Finding a crystal with a wanted mean nearest-neighbour distance among crystals of space group C2/m

Here we look for a crystal with a mean nearest-neighbour distance of 2.592 Å, within 0.009 Å, among 14 crystals of space group C2/m. One candidate at a time is calculated with EAM using LAMMPS. The mean atomic mass of each candidate is already known, as listed in the table below.

```
candidate  mean atomic mass (u)
Cu5Pt                        85
ReW4                        184
Fe3Ni                        57
CoCu3                        62
Co3Cu                        60
Ni2Cu3                       62
AlNi                         43
W5Mo                        169
Ni3Pd2                       78
AgMo7                        97
Al7Cu                        32
NiCu2                        62
Cu3Au2                      117
AgAu5                       182
```

For crystals of space group C2/m, earlier results show a common pattern: when the mean atomic mass is higher, the mean nearest-neighbour distance is mostly larger as well. Let's use that to pick candidates.

The first candidate is CoCu3, and its mean nearest-neighbour distance comes out as 2.532 Å. This is too low, so a crystal with a higher mean atomic mass is taken next: Cu5Pt, with 85 u. It gives 2.530 Å. The result for Cu5Pt moved away from the target, against the rule of thumb. So mean atomic mass is not all that counts, and the search continues. Because the result is too low, we choose Cu3Au2, whose mean atomic mass of 117 u is higher. Its result is 2.590 Å. This is the crystal we were looking for, so the search is finished.